Using PET-OMAD-S in UPET 0.3.1, we calculate the formation energy of AlGaIn4As6 (Cm) at several settings of the share of As replaced by P, looking for the one that gives −0.282 eV/atom within 0.002 eV/atom. Runs are available at 0, 16.7, 66.7, 83.3 and 100 % and at no other settings.

To begin, we try 83.3 %. The result is −0.268 eV/atom.

The value is above the target, but a single run does not show the direction. A second run at 100 % gives −0.281 eV/atom. This lies within the tolerance, so we are done.